We want the biaxial strain in its plane at which the minimum direct gap of GaIn5Se6 (single layer) comes to 1.55 eV, give or take 0.04 eV, and we are finding it with LDA in CP2K 2026.2. The available settings are 0, +1.2, +2.4 and +4.8 %, and nothing in between can be run.

The first run, at 0 %, gives 1.77 eV.
A value that is too high from the very end of the range narrows things down to one side. Our next run therefore used +2.4 %, and it returned 1.32 eV.
A straight line through the last two runs reaches the target at about +1.2 %. The nearest setting we can use is +1.2 %, which gives 1.53 eV.
That is within the tolerance, so the search ends here after three runs.